Screening crystals that contain gallium by minimum direct gap

Which of 13 crystals that contain gallium has a minimum direct gap of 1.241 eV, within 0.090 eV? The minimum direct gap is calculated for one candidate at a time with LDA in GPAW 26.7.0. Earlier calculations give the mean nearest-neighbour distance of each candidate, as listed below.

```
candidate  structure  mean nearest-neighbour distance (Å)
GaWBiO6         P312                                 1.96
GaBAs2         P-6m2                                 2.17
AlGa2N3        I-4m2                                 1.92
Ga2InN3        I-4m2                                 1.99
Ga3Sb2P        I-4m2                                 2.50
CaGaGeH         P3m1                                 2.08
YGaN2          P-4m2                                 2.06
GaAgO2          R-3m                                 2.01
Ga2S3             Cc                                 2.25
GaBN2          P-4m2                                 1.70
Ga3AsP2         P3m1                                 2.37
Ga3Sb2P         Imm2                                 2.45
Y3GaN4         P-4m2                                 2.15
```

The choice is guided by earlier results for crystals that contain gallium. In these, the crystals with a larger mean nearest-neighbour distance mostly have a smaller minimum direct gap.

1. Starting with Y3GaN4, we obtain 1.726 eV.
2. To lower the result, we choose a larger mean nearest-neighbour distance. The candidate Ga2S3 (2.25 Å) gives 1.656 eV.
3. This is too high, so the next candidate should have a larger mean nearest-neighbour distance. We take Ga3AsP2, whose mean nearest-neighbour distance is 2.37 Å. It gives 1.189 eV.

The result lies within the tolerance around the target, which makes this crystal the answer to the search.